For ZrHfCN (P-6m2), the biaxial strain in the (0001) plane is sought that gives a volume per atom of 12.44 Å³ to within 0.04 Å³. Each setting is evaluated with MACE-MPA-0 in MACE 0.3.16. Calculations are available only at -3, -2, -1 and 0 %, so the question can be answered only for these settings.

At -1 %, the initial calculation yields 12.33 Å³.

It is known that stretching a crystal usually gives it more volume. With the current value too low, the search therefore continues at 0 %, where the result is 12.53 Å³.

The target 12.44 Å³ falls between the results for -1 % and 0 %, which are adjacent settings. Both miss the tolerance. Closest: 0 %, at 12.53 Å³. A straight line between the two results crosses the target near -0.5 %.